**Screening films that contain oxygen by their electron affinity**

Which of 10 films that contain oxygen has an electron affinity of 3.208 eV, within 0.200 eV? To find out, we calculate the electron affinity with HSE06 in the unnamed plane-wave code, one candidate at a time. Before these calculations, the structures had been relaxed with another method, LDA. Before starting, it helps to look at the band gap of the candidates, which earlier calculations have already provided.

\begin{tabular}{lrrr}
\hline
candidate & crystal structure & film & band gap (eV) \\
\hline
CaMoO4(001) & I4\_1/a & 5.5 Å & 5.2 \\
TiO2(100) & C2/m & 11.5 Å & 4.5 \\
LuTaO4(010) & Pc & 15.1 Å & 5.4 \\
ZrTi3O8(100) & Cmmm & 9.7 Å & 3.1 \\
LaYO3(001) & C2/m & 17.2 Å & 4.7 \\
La2YScO6(010) & Cm & 7.5 Å & 4.1 \\
CdO(10-10) & wurtzite & 15.5 Å & 1.2 \\
Sr2HfSnO6(100) & I4/m & 11.3 Å & 4.4 \\
Ga2O3(001) & C2/m & 22.3 Å & 3.0 \\
ScInO3(11-20) & R-3 & 10.7 Å & 3.9 \\
\hline
\end{tabular}

Among films that contain oxygen, earlier results show that the electron affinity is mostly smaller when the band gap is larger. This guided which candidate we tried. We start with TiO2(100). Its electron affinity is 4.069 eV. This is too high, so we next take a crystal with a larger band gap: CaMoO4(001), whose band gap is 5.2 eV. It gives 3.192 eV. This is the crystal we were looking for, so the search ends here after two runs.